Target minimum direct gap among crystals of space group I-4m2 that contain oxygen

Calculations with r2SCAN in the unnamed plane-wave code are made one candidate at a time to find which of 13 crystals of space group I-4m2 that contain oxygen has a minimum direct gap of 4.044 eV, within 0.100 eV. Previously calculated values of formation energy are as follows.

| candidate | formation energy (eV/atom) |
|---|---|
| HfSi2GeO8 | −2.685 |
| ZrHfO4 | −3.734 |
| LaNb2InO7 | −2.836 |
| Hf2SiGeO8 | −3.123 |
| Li2ScInO4 | −2.582 |
| ZrTiO4 | −3.484 |
| Ti2SiGeO8 | −2.728 |
| La3Ge2N3O4 | −1.994 |
| LaTaSiGeO8 | −2.791 |
| Hf2SiSnO8 | −2.969 |
| Li2YInO4 | −2.530 |
| LuScNb2O8 | −3.232 |
| Cd5S4O | −0.866 |

Among crystals of space group I-4m2 that contain oxygen, those with a higher formation energy have mostly had a smaller minimum direct gap in earlier results, and the search uses this as a guide.

For Ti2SiGeO8, the first candidate, the minimum direct gap comes out as 3.124 eV. With the result too low, the search turns to a lower formation energy. LuScNb2O8, with −3.232 eV/atom, gives 4.064 eV. This lies inside the tolerance, which identifies this crystal as the one sought.